At which strain along [001] under uniaxial stress does the mean nearest-neighbour distance of MgCu2 (cubic Laves) come to 2.5823 Å, within 0.0020 Å? We answer this with PBEsol calculations in the unnamed plane-wave code. Only the settings 0, +1.5, +3 and +4.5 % are available for runs.

Starting at 0 % gives 2.5934 Å. Result of the first run: too high, at the end of the range of settings. The search therefore continues on the one remaining side, with +3 %, which gives 2.5707 Å. By a straight line through the last two points, the target lies near +1.5 %. At +1.5 %, the closest available, the result is 2.5817 Å. The target, 2.5823 Å, is met within tolerance. Search complete.